Which of 11 crystals that contain oxygen has a density of 5.3 g/cm³, within 0.1 g/cm³? I worked through them one at a time with PBE calculations in SIESTA 5.4.2.

The table below gives the known mean atomic mass of each candidate.

| candidate | structure | mean atomic mass (u) |
|---|---|---|
| NaLiCO3 | C2/m | 15 |
| AlCdAuO4 | R3m | 57 |
| Zn2InPO2 | I4/mmm | 51 |
| TaAlGe2O6 | Fm-3m | 45 |
| Ba2ZrTiO6 | P4/mmm | 51 |
| ZnGeO3 | Cm | 37 |
| HfVO4 | P2_1/m | 49 |
| ZnAlGaO4 | R3m | 32 |
| GaInCdO4 | Imma | 52 |
| RhO2 | fluorite | 45 |
| MgZn4Cd3O8 | P3m1 | 47 |

Among crystals that contain oxygen, a higher mean atomic mass has mostly gone with a higher density in earlier results. I relied on that when picking candidates.

For ZnAlGaO4, my first candidate, the density is 5.0 g/cm³. That is too low. The next candidate has a higher mean atomic mass. It is ZnGeO3, at 37 u, and it gives 5.4 g/cm³. This is the one, and the search ends here.